The search varies the biaxial strain in the (001) plane until the mean nearest-neighbour distance of Au (fcc) matches 2.823 Å within 0.003 Å, using PBEsol in VASP. Runs are possible at -2.25, -1.5, -0.75 and 0 % only.

The search begins at −1.5 %, which yields 2.843 Å. The value so far is too high. Since stretching a crystal usually moves its atoms apart, the search moves to −2.25 %, which gives 2.821 Å. This meets the target of 2.823 Å within the tolerance, so no further run follows.